The task is to tune the biaxial strain in the (001) plane for TaNb4N5 (Amm2) until its in-plane stress is 10.30 GPa, give or take 1.00 GPa. Each run is a PET-MAD-S 1.6 calculation in UPET. The setting is limited to a fixed set. It can take -1.6, -0.8, +0.8 and +1.6 %, and nothing in between.

First run: +0.8 %. Result: 4.92 GPa. We try +1.6 % next, because the value is too low and more stretching needs more tensile stress. The run gives 9.89 GPa. The result lies within the tolerance, so the search is over.